Comparing point defects in crystals that contain tantalum against a target defect formation energy

Among 11 point defects in crystals that contain tantalum, we look for one with a defect formation energy of 4.8 eV, within 0.6 eV, calculating each candidate separately with PBE in Quantum ESPRESSO 7.5.

For each candidate, the maximum shift of a host atom is already available from earlier calculations.

```
candidate,crystal structure,defect,max. shift of a host atom (Å)
TiTaRu2,Heusler,"H interstitial, cell of 33 atoms",0.27
LiTaO3,R3c,"Ta vacancy, cell of 39 atoms",0.86
ZrTaC2,P4/mmm,"Zr vacancy, cell of 31 atoms",0.05
TaNb2WC2,P3m1,"C vacancy (next to 3 Nb and 3 W), cell of 23 atoms",0.04
Li2TaNbO6,R3,"Li vacancy (site 2 of 2), cell of 39 atoms",0.13
TiTaGaO6,P4_2nm,"O vacancy (site 2 of 3), cell of 35 atoms",0.77
TaWMoN3,P3m1,"N vacancy (next to 3 Ta and 3 W), cell of 23 atoms",0.06
TaWCN,Pmm2,"N-on-C antisite, cell of 32 atoms",0.01
TaSiC2,P3m1,"C vacancy (site 6 of 6), cell of 35 atoms",0.59
YTaO4,P2/c,"Y vacancy, cell of 23 atoms",0.29
Ta7Nb,Im-3m,"Ta-on-Nb antisite, cell of 32 atoms",0.02
```

Within point defects in crystals that contain tantalum, those with a larger maximum shift of a host atom have mostly shown a higher defect formation energy in earlier results, and this guides the search. First in line is the N-on-C antisite in TaWCN, with a calculated value of -0.7 eV. To bring the value up, the search moves to a larger maximum shift of a host atom. With 0.29 Å, the Y vacancy in YTaO4 is chosen, and it gives 14.2 eV. A linear estimate from the last two results places the target near a maximum shift of a host atom of 0.11 Å. The closest remaining candidate is the Li vacancy in Li2TaNbO6 (0.13 Å), which yields 5.0 eV. This meets the target: the Li vacancy in Li2TaNbO6 gives 5.0 eV.